We want to find the pressure at which MoSnO4F2 (Pmmm) has a volume per atom of 14.757 Å³, give or take 0.030 Å³. The runs use PET-MAD-S 1.6 in UPET. Keep in mind that calculations can be run only at 0, 2, 4 and 6 GPa, so the answer has to be one of these settings.

The search begins at 6 GPa, with a result of 14.596 Å³. The result so far is too low, and pressure lowers the volume per atom. On that basis the search continues with 2 GPa, which returns 14.949 Å³. The last two points, joined by a straight line, suggest about 4.2 GPa. We take the nearest available setting, 4 GPa, which gives 14.767 Å³. That is close enough to the target of 14.757 Å³, and the search stops after three runs.